Target: a lattice parameter a of 6.99 Å for Li2AlGaTe4 (Pc), to within 0.03 Å, by varying the share of Te replaced by Se. Calculations were done with r2SCAN in VASP. Calculations can only be run at the following settings: 0, 50, 75 and 100 %.

The first run, at 50 %, gives 7.11 Å.

Too high, but a single run gives no direction, so we added a run at 0 %. It gives 7.44 Å.

From the last two runs, a linear estimate gives roughly 68 %. The run at 75 %, the closest available, yields 7.01 Å.

Close enough to 6.99 Å, so the search is complete.